**Screening crystals of space group P4mm for a target effective electron mass**

The aim of this search is to find which of 14 crystals of space group P4mm has an effective electron mass of 0.152 mₑ, within 0.008 mₑ. The effective electron mass is calculated for one candidate at a time with r2SCAN in VASP. For each candidate, the minimum direct gap has been determined in earlier calculations. These values are as follows.

```
candidate   minimum direct gap (eV)
Y3GaIn2N6                       1.0
CaTiPb2O6                       2.1
Y2ScInN4                        0.9
NaSn2BiO6                       2.7
K2Mg2SbP                        1.7
SrTiPb2O6                       1.8
MoTeO6                          2.1
ZrSnO3                          2.4
Na2Mg2SbP                       1.4
CaZrPb2O6                       2.1
BaTiO3                          2.6
Rb2Cu2TeSe                      0.8
SnPbO3                          3.0
CaHfPb2O6                       2.1
```

Within crystals of space group P4mm, earlier results suggest that the effective electron mass is mostly larger where the minimum direct gap is larger. The candidates are chosen with this in mind.

The search started from SrTiPb2O6, for which the calculated effective electron mass is 0.291 mₑ.

As the value is too high, the search moved to a smaller minimum direct gap, taking Y3GaIn2N6 (1.0 eV). The outcome was 0.148 mₑ.

This crystal meets the requirement, and the search is accordingly closed.